Calculations with PET-OMat-S in UPET determine which pressure brings the minimum optical phonon frequency of MgB2 (P6/mmm) to 341.5 cm⁻¹, within 3.0 cm⁻¹. The available settings are restricted to 0, 5, 10 and 20 GPa.

The search starts at 0 GPa, which gives 325.7 cm⁻¹.

Because the starting setting lies at the edge of the range and its result is too low, the remaining settings all lie on one side. Of these, 5 GPa is run next and yields 340.6 cm⁻¹. The result matches 341.5 cm⁻¹ within the tolerance. The search ends here.